Among 13 crystals that contain oxygen, the aim is to find a crystal with a shear modulus of 50.89 GPa, within 3.00 GPa. The calculations use SevenNet-l3i5 in SevenNet and treat one candidate at a time. The table below collects the formation energy of the candidates, as found in earlier calculations.

| candidate | formation energy (eV/atom) |
|---|---|
| Cd2ClOF (Cmme) | -1.364 |
| ZrNbSi2O8 (I-4m2) | -2.813 |
| Cu2SiO4 (I4_1/amd) | -1.399 |
| Rb3NaO12 (I-42m) | -0.618 |
| YGaCu2O4 (Imm2) | -1.785 |
| ZrHfPb2O6 (Cm) | -2.503 |
| HfSnO4 (P-42_1m) | -2.565 |
| AlIrO4 (I4_1md) | -1.646 |
| GaInCu2O5 (P6_3/mmc) | -1.111 |
| NaNb2CuO6 (R3) | -2.090 |
| Li6BiAsO8 (P2) | -1.655 |
| ZnCdO2 (P-4m2) | -1.194 |
| Sr3MgO (Pm-3m) | -1.100 |

Since earlier results for crystals that contain oxygen show that those with a higher formation energy mostly have a lower shear modulus, the formation energy of each candidate offered a guide to where its shear modulus would lie.

NaNb2CuO6 is calculated first. Its shear modulus is 35.39 GPa.

The result is too low. Turning to a lower formation energy, the next candidate is ZrHfPb2O6 (-2.503 eV/atom), which gives 52.82 GPa.

The search ends here, as this crystal is the one that was looked for.